Finding the biaxial strain in the (111) plane that gives ZrPtGe (half-Heusler) a chosen phonon-limited hole mobility at 300 K normal to the strained plane

At which biaxial strain in the (111) plane does the phonon-limited hole mobility at 300 K normal to the strained plane of ZrPtGe (half-Heusler) reach 457.5 cm²/(V s), within 20.0 cm²/(V s)? Calculations with PBEsol in Quantum ESPRESSO answer this. The mobility also draws on other calculations: HSE06 bands from VASP, and GGA electron–phonon couplings from Quantum ESPRESSO. The choice is limited to -1, 0, +1 and +2 %, since these are the only settings at which runs can be made.

The result of the first run, at 0 %, is 181.5 cm²/(V s).

The value is below the target, and a single run does not show which way to go. A second run at −1 % gives 143.6 cm²/(V s).

Going in the other direction, the next run at +2 % gives 569.7 cm²/(V s).

A linear estimate from the last two results places the target near +1.2 %, so the next run is at +1 %, the closest setting. It gives 468.9 cm²/(V s).

The result lies within the tolerance, and the search stops here.